### Finding a crystal of chosen density among crystals of two elements

One candidate at a time, the density of 10 crystals of two elements is calculated with PBE in the unnamed plane-wave code until one comes to 4.40 g/cm³ within 0.20 g/cm³.

The table gives the known mean atomic mass for every candidate.

\begin{tabular}{lrr}
\hline
candidate & structure & mean atomic mass (u) \\
\hline
SbSe4 & P4/mmm & 87.5 \\
Ba2Na & I4\_1/amd & 99.2 \\
MnI & CsCl type & 90.9 \\
Si3As2 & Pmmm & 46.8 \\
Cu5Sn & P4/mmm & 72.7 \\
Y2N & Pn-3m & 63.9 \\
NaRu3 & P6/mmm & 81.5 \\
AlAs4 & F-43m & 65.3 \\
CaF & wurtzite & 29.5 \\
Sn2Se & P6/mmm & 105.5 \\
\hline
\end{tabular}

In crystals of two elements, as earlier results show, a higher density mostly accompanies a higher mean atomic mass. The search uses this as a guide.

First comes Si3As2. Its density is 2.41 g/cm³.

That is too low. The next candidate has a higher mean atomic mass: AlAs4 (65.3 u), which gives 4.59 g/cm³.

The result is close enough to the target, and the search among crystals stops here.